The aim is to find, among 13 crystals of space group C2, one with a band gap of 5.47 eV within 0.20 eV. Candidates are calculated one after the other with rSCAN in GPAW. All calculations start from structures relaxed with PBEsol. The following table lists the mean atomic mass of each candidate, which is already available.

| candidate | mean atomic mass (u) |
|---|---|
| ZrTaSi2Ge2 | 78.93 |
| YAlN2 | 35.98 |
| Si2GeO6 | 24.98 |
| GaAlN2 | 31.18 |
| CsRbZrI3Br3 | 103.33 |
| LaYSi2O7 | 36.00 |
| CsRbSnI3Br3 | 106.39 |
| Ga3In2N5 | 50.88 |
| SiGeSn2O8 | 38.84 |
| HfTaSi2Ge2 | 93.48 |
| TiTaSi2Ge2 | 71.71 |
| TaVSi2Ge2 | 72.22 |
| Si3Ge2SnN8 | 32.88 |

Since earlier results for crystals of space group C2 mostly pair a higher mean atomic mass with a smaller band gap, the candidates are chosen accordingly.

For the first candidate, SiGeSn2O8, the band gap comes out as 3.26 eV. The value is too low, so we turn to Si2GeO6, whose mean atomic mass is lower at 24.98 u. Its result is 5.45 eV. This crystal satisfies the tolerance and is the one looked for, and the search concludes after two runs.